The aim here is to find at which share of N replaced by C the lattice parameter b of TaNbN2 (Pmm2) comes to 2.961 Å, within 0.001 Å. I answer this with PBE calculations in CP2K 2026.2. Calculations can be carried out only at the following settings: 0, 6.25, 12.5 and 25 %.

I started the search at 25 %, which gave 2.972 Å.
Starting from an extreme setting gave a value that was too high. With every remaining setting on one side, 12.5 % was tried next, and the result was 2.961 Å.
This is close enough to 2.961 Å to fall within the tolerance, so no further runs were needed.